Searching crystals of three elements for a chosen band gap

This search goes through 14 crystals of three elements to find one with a band gap of 1.7 eV, within 0.1 eV. Candidates are calculated one by one with r2SCAN+D3(BJ), using VASP. All structures had first been relaxed with PBE. The properties were then calculated with another method. The following table shows each candidate with its known mean atomic mass.

| candidate | mean atomic mass (u) |
|---|---|
| Al4GaP5 (I-4) | 33 |
| CdSnO3 (R32) | 56 |
| CsCdBr3 (P6_3/mmc) | 97 |
| In3AsP2 (C222) | 80 |
| Sm3InN (Pm-3m) | 116 |
| In2Bi3Sb (P-6m2) | 163 |
| Al2B3Sb5 (I-4m2) | 70 |
| Cd4PbSe5 (Imm2) | 105 |
| Ga5AsP4 (Cm) | 55 |
| Al3AsP2 (Cm) | 36 |
| SnSiO4 (P2) | 35 |
| In3Sb2P (I4/mmm) | 103 |
| ZnGa2Te4 (Ama2) | 102 |
| Cd6HgTe7 (R3m) | 126 |

Earlier results for crystals of three elements show that those with a higher mean atomic mass mostly have a smaller band gap. This rule guides the choice of the next candidate. Candidate 1 is Sm3InN, with a calculated band gap of 0.0 eV. To raise the result, we choose a lower mean atomic mass. The candidate CdSnO3 (56 u) gives 0.9 eV. This is too low, so the next candidate should have a lower mean atomic mass. We take Al4GaP5, whose mean atomic mass is 33 u. It gives 2.0 eV. Linear estimate from the last two results: mean atomic mass about 39 u. The nearest remaining candidate, Al3AsP2 at 36 u, gives 1.8 eV. The result lies within the tolerance around the target, which makes this crystal the answer to the search.